Finding the right pressure for a chosen lattice parameter a in Ba2ZrTiO6 (P4/mmm)

At which pressure does the lattice parameter a of Ba2ZrTiO6 (P4/mmm) reach 5.7763 Å, within 0.0080 Å? Calculations with PBE in Quantum ESPRESSO can answer this. Runs were possible at a fixed set of settings only. These were 0, 4, 8 and 16 GPa.

At 0 GPa, the calculation gives 5.8227 Å. The current value is too high. Here the physics helps, since pressure usually shortens the lattice parameters. The next setting is therefore 8 GPa. It gives 5.7346 Å.

A linear estimate from the last two results points to about 4.2 GPa. We run the closest setting, 4 GPa, and get 5.7763 Å. That meets the target of 5.7763 Å, so the search is over.